At which biaxial strain in the (001) plane does the density of Ta2VMn (P2/m) reach 12.426 g/cm³, within 0.020 g/cm³? We answer this with PBE calculations in GPAW 26.7.0. Runs can be carried out only at -2, -1, 0, +1 and +2 %, with no intermediate settings.

The first run, at 0 %, gives 12.692 g/cm³. The value obtained so far is too high. It is known that stretching a crystal usually lowers its density, so the search moves to +2 % and obtains 12.436 g/cm³. The result is close enough to the target of 12.426 g/cm³, so no further runs are needed.